Task: find the pressure at which the lattice parameter a of Zn3Sb2 (Pn-3m) reaches 6.18 Å, within 0.01 Å. Each run calculates the lattice parameter a with WC in SIESTA 5.4.2. The available settings are 0, 1.5, 3 and 4.5 GPa. Runs at other settings are not possible.

Starting at 1.5 GPa, the result is 6.22 Å.

So far the value is too high. Given that pressure usually shortens the lattice parameters, 3 GPa is run next and produces 6.18 Å.

This meets the target 6.18 Å within the tolerance. The search ends here, after two runs.